# Search over pressure for a set lattice parameter c in SrCu2O3 (Cmmm)

At what pressure does the lattice parameter c of SrCu2O3 (Cmmm) reach 3.3769 Å, within 0.0050 Å? Calculations with LDA in SIESTA answer this. Calculations can be run at 0, 1.5, 3 and 4.5 GPa and at no other settings.

Starting at 0 GPa gives a value of 3.4127 Å.

So far the result is too high. Since pressure usually shortens the lattice parameters, the search moves to 1.5 GPa. The value there is 3.3777 Å.

This lies close enough to the target of 3.3769 Å. The search stops after two runs.